I looked for a crystal among 11 films that contain phosphorus with a work function of 4.545 eV, give or take 0.050 eV. Each candidate was calculated in turn with PBEsol in VASP.

For each candidate, the mean nearest-neighbour distance from earlier calculations is as follows.

```
candidate       crystal structure                    film  mean nearest-neighbour distance (Å)
GaP(0001)                    R-3m                  19.1 Å                               2.3029
B4As3P(110)                     –  14 Å, P at the surface                               2.0211
RuP(100)                     Pnma                   8.2 Å                               2.3119
WP2(100)                     C2/m                  14.8 Å                               2.3969
Ca2P(10-11)                  R-3m                   3.5 Å                               2.7075
Al6SbAsP4(010)                 Cm                   6.0 Å                               2.3782
CoReP(010)                   Pnma                   5.6 Å                               2.2483
AlB2PN2(100)                 Imm2                   4.0 Å                               1.6652
NbP(110)                   I4_1md                  10.6 Å                               2.4665
MoP(10-10)              NiAs type                   8.3 Å                               2.3734
Hf2P2S(11-20)               P-3m1                   3.8 Å                               2.4558
```

Among films that contain phosphorus, a larger mean nearest-neighbour distance has mostly gone with a smaller work function in earlier results, so I let that guide which candidate to try.

1. I began with MoP(10-10) and got 4.815 eV.
2. That is too high, so next is a crystal with a larger mean nearest-neighbour distance: NbP(110), with 2.4665 Å. It gives 3.946 eV.
3. The linear estimate from the last two points gives a mean nearest-neighbour distance of about 2.4023 Å. Of the remaining crystals, WP2(100) comes closest at 2.3969 Å, with 4.659 eV.
4. Above the target, so I went to a larger mean nearest-neighbour distance. Hf2P2S(11-20) (2.4558 Å) gives 4.526 eV.

That matches the target of 4.545 eV within the tolerance, so this crystal is the one, found after four runs.